A crystal with a product of resistivity and mean free path of 17.9 ×10⁻¹⁶ Ω m², to within 0.6 ×10⁻¹⁶ Ω m², is to be found among 12 crystals of space group Cmcm. Each candidate is calculated in turn with PBEsol in VASP.

Listed below, for each candidate, is the volume per atom as obtained in earlier calculations.

```json
[
  {"candidate": "ZrPt", "volume per atom (Å³)": 18.686},
  {"candidate": "AlAg2", "volume per atom (Å³)": 16.054},
  {"candidate": "AlNi", "volume per atom (Å³)": 12.237},
  {"candidate": "NiP", "volume per atom (Å³)": 11.808},
  {"candidate": "YGe", "volume per atom (Å³)": 22.003},
  {"candidate": "Cu2Pt", "volume per atom (Å³)": 12.727},
  {"candidate": "Pt", "volume per atom (Å³)": 15.120},
  {"candidate": "HfGe", "volume per atom (Å³)": 17.734},
  {"candidate": "MoB", "volume per atom (Å³)": 10.159},
  {"candidate": "ZrNi", "volume per atom (Å³)": 16.157},
  {"candidate": "KSn", "volume per atom (Å³)": 39.722},
  {"candidate": "NiB", "volume per atom (Å³)": 7.845}
]
```

A trend known from earlier results for crystals of space group Cmcm was used: a larger volume per atom mostly goes with a larger product of resistivity and mean free path. First, Pt is calculated, giving a product of resistivity and mean free path of 3.9 ×10⁻¹⁶ Ω m². The last value lies below the target. Moving to a larger volume per atom, YGe (22.003 Å³) is calculated, and 17.8 ×10⁻¹⁶ Ω m² is obtained. The target of 17.9 ×10⁻¹⁶ Ω m² is matched within the tolerance by this crystal, and the search was closed after two runs.